**A survey of crystals that contain aluminium in search of a wanted minimum direct gap**

Suppose we need a crystal with a minimum direct gap of 4.026 eV, within 0.100 eV, from a set of 16 crystals that contain aluminium. Calculations with SCAN in VASP are done for one candidate after another. The crystal structures had been relaxed beforehand with PBEsol. For each candidate, the mean atomic mass is known in advance, as listed here.

| candidate | structure | mean atomic mass (u) |
|---|---|---|
| ScAlGa2O6 | Cm | 30.74 |
| Al2Ga2InSb5 | Imm2 | 91.70 |
| Al3As2P | Cmc2_1 | 43.63 |
| BaTiAl2O6 | P4/mmm | 33.52 |
| YSc3AlInN6 | Pmm2 | 37.47 |
| AlGaIn2O6 | P-6m2 | 42.23 |
| Al2In4Sb2AsP3 | Cm | 77.05 |
| Al3GaSb2As2 | Cmm2 | 68.00 |
| AlGa5N6 | P31m | 38.30 |
| AlInSbAs | Pmm2 | 84.62 |
| Zn3AlInO6 | R3m | 39.45 |
| Al2GaIn2Sb5 | Cm | 96.21 |
| AlGaInP3 | Pmm2 | 50.74 |
| CrAlWN3 | R32 | 50.81 |
| MgZnAl4S8 | F-43m | 32.44 |
| AlGaO3 | Cm | 28.94 |

Earlier results for crystals that contain aluminium show that those with a higher mean atomic mass mostly have a smaller minimum direct gap. This guides the choice of the next candidate. Starting with CrAlWN3, we obtain 0.695 eV. The result is too low. Following the rule of thumb, we pick AlGaO3, which has a lower mean atomic mass of 28.94 u, and obtain 4.003 eV. The result agrees with 4.026 eV within the tolerance, so this is the crystal that was sought.